The aim here is to find the share of Si replaced by Ge at which VCo2Si2 (I4/mmm) has a maximum lasting d-shell moment of 2.375 μB, within 0.080 μB. The calculations use PBEsol+DMFT in w2dynamics. All geometries were relaxed with r2SCAN first, and the values here were calculated on those. The calculations assume a paramagnet at 600 K. We only have calculations at 0, 25, 50, 75 and 100 %, so those are the settings to choose from.

Starting at 75 %, we get 2.069 μB.

That is too low, and one run doesn't show which way to go, so a second run follows at 25 %. It gives 1.379 μB.

Going by a straight line through the last two runs, the target should be at about 97 %. Running at the nearest setting, 100 %, gives 2.375 μB.

That is within the tolerance, so the search stops here.